Using VASP with BLYP, we search for the biaxial strain in the (110) plane at which the band gap of TiSiC2 (P-4m2) equals 0.42 eV, allowing 0.01 eV. Runs can be performed at -2, -1, 0, +1 and +2 %, but not at any intermediate setting.

At 0 %, the first result is 0.47 eV. Too high so far. To see which way to move, we add a run at -2 %, giving 0.57 eV. A straight line through the last two runs reaches the target at about +1.0 %. The nearest available setting, +1 %, gives 0.42 eV. This lies within the tolerance, which completes the search.